Screening crystals that contain zirconium for a given mean nearest-neighbour distance

Which of 12 crystals that contain zirconium has a mean nearest-neighbour distance of 2.876 Å, within 0.030 Å? The mean nearest-neighbour distance is calculated with r2SCAN+SOC in the unnamed code, one candidate at a time.

Below, the candidates are listed with their known mean atomic masses.

\begin{tabular}{lr}
\hline
candidate & mean atomic mass (u) \\
\hline
Zr4Ti4CuAg3 (I4mm) & 78.6 \\
ZrO2 (Pbca) & 41.1 \\
Zr2CN (Pnnm) & 52.1 \\
KZr2BiO6 (Fm-3m) & 52.7 \\
ZrNb3N4 (I4/mmm) & 53.2 \\
Zr3N (P6\_322) & 71.9 \\
Zr4Ti4Ag3Au (I4mm) & 89.7 \\
ZrNb3N4 (Pmm2) & 53.2 \\
Zr4Ti4CdAg3 (I4mm) & 82.7 \\
ZrSe (NiAs type) & 85.1 \\
Zr3VC4 (Cmmm) & 46.6 \\
ZrTaSi (Fmmm) & 100.1 \\
\hline
\end{tabular}

For crystals that contain zirconium, earlier results suggest that mean atomic mass and mean nearest-neighbour distance rise together: a higher mean atomic mass usually means a larger mean nearest-neighbour distance. This is how the candidates are chosen.

1. The search begins with Zr4Ti4CuAg3, whose mean nearest-neighbour distance is 2.823 Å.
2. Since the value lies below the target, we take Zr4Ti4CdAg3, whose mean atomic mass is higher at 82.7 u. Its result is 2.856 Å.

That matches the target 2.876 Å within the tolerance, and the search ends after two runs.